The question was which of 8 crystals that contain phosphorus had a band gap of 1.14 eV, within 0.05 eV. We calculated the band gap one candidate at a time, with GFN1-xTB in tblite.

Here is the volume per atom for each candidate, as known from earlier calculations.

| candidate | structure | volume per atom (Å³) |
|---|---|---|
| GaB4P5 | Cm | 13.8 |
| AlB4P5 | Cm | 13.7 |
| B2PN | Pmm2 | 12.4 |
| B7SbP8 | P-6m2 | 16.5 |
| B4SbP3 | P-43m | 13.1 |
| B8PN7 | Cm | 6.6 |
| InB4P5 | Cm | 14.3 |
| GaB5P2N4 | Amm2 | 12.1 |

The choice was guided by earlier results for crystals that contain phosphorus, where those with a larger volume per atom mostly had a smaller band gap.

First up was B7SbP8. Its band gap was 0.00 eV.

Since the result was below the target, we moved to a smaller volume per atom and took AlB4P5 (13.7 Å³), which gave 1.31 eV.

We drew a straight line through the last two points, which hit the target at a volume per atom of about 14.1 Å³. The closest remaining candidate was InB4P5 (14.3 Å³), and it came out at 0.44 eV.

Joining the last two results with a straight line, we put the target at a volume per atom of roughly 13.8 Å³. We took GaB4P5, the closest one left at 13.8 Å³, and got 1.17 eV.

That matched the target of 1.14 eV, and the search ended after four runs.